Let's find, for LiPN2 (I-42d), the pressure at which the band gap is 3.54 eV, allowing 0.01 eV either way. The calculations are done with PBEsol in VASP. Before guessing, remember that the setting can only be 0, 5, 10, 15 and 20 GPa, because those are the runs we are able to do.

We start at 0 GPa and get 3.64 eV. Look at where we started: an end of the range, and the value was already too high. Only one direction is left, so we go to 10 GPa, which gives 3.54 eV. Here the result is inside the tolerance, and the search is done after two runs.